Choosing the biaxial strain in the (100) plane that gives PbZrO3 (Amm2) a target volume per atom

For PbZrO3 (Amm2), we look for the biaxial strain in the (100) plane at which the volume per atom comes to 14.192 Å³, allowing a deviation of 0.060 Å³. Each run uses PBEsol in Quantum ESPRESSO 7.5. Calculations are available only at the following settings: -3, -1.5, 0, +1.5 and +3 %.

The first run, at 0 %, gives 14.462 Å³. Recall that stretching a crystal usually gives it more volume. The value so far being too high, the next run takes -1.5 %, and the result is 14.182 Å³. We have reached the target of 14.192 Å³ within the tolerance, so we stop.